### How the minimum direct gap of NaCoO2 (R-3m) depends on pressure

I ran GLLB-SC in GPAW to find the pressure at which NaCoO2 (R-3m) reaches a minimum direct gap of 2.60 eV. The tolerance was 0.01 eV. The crystal structures had been relaxed beforehand with PBEsol, a different method from the one used here. I can only run it at 0, 2.5, 5, 7.5 and 10 GPa.

Starting at 10 GPa, I got 2.68 eV.
Since the first run already used a setting at the end of the range, there was nowhere to go but back. Its value had been too high. I moved to 7.5 GPa. That run gives 2.66 eV.
The linear estimate from the last two runs is about 0.0 GPa. I used 0 GPa, the closest setting, and got 2.60 eV.
That result meets the target within the tolerance. No further runs are needed.